Among 12 crystals of three elements, the aim is an elastic constant C11 of 403 GPa within 10 GPa. Candidates are calculated one after another with PET-MAD-S 1.6 in UPET. The table below lists the mean nearest-neighbour distance of each candidate, taken from earlier calculations.

```
candidate     structure  mean nearest-neighbour distance (Å)
HfMoSi             P3m1                                2.527
ScIn5N6            P3m1                                2.145
Sc2AlN3          I4/mmm                                2.074
Ga2AsP            P-4m2                                2.396
BeInAs         P6_3/mmc                                2.580
TiAl2Rh           P-6m2                                2.615
TiSiGe2           P-4m2                                2.444
MgPb3S4            R-3m                                2.867
HfNF       half-Heusler                                2.224
BaZrIn6          P4/mmm                                3.220
Si2GeSn            P31m                                2.432
GePb5C2             R3m                                2.509
```

Since earlier results for crystals of three elements show a lower elastic constant C11 mostly where the mean nearest-neighbour distance is larger, the candidates are chosen with this in mind. For TiAl2Rh, the first candidate, the result is 166 GPa. Too low. Moving to a smaller mean nearest-neighbour distance, the next choice is Sc2AlN3 (2.074 Å), which yields 444 GPa. According to a straight line through the last two results, the target corresponds to a mean nearest-neighbour distance near 2.154 Å. ScIn5N6, whose mean nearest-neighbour distance of 2.145 Å is closest among those left, yields 219 GPa. No untried candidate has a mean nearest-neighbour distance between 2.074 Å and 2.145 Å, which is where the results and the search rule place the wanted crystal. The search therefore stops here. Of the crystals computed, Sc2AlN3 came closest, with 444 GPa.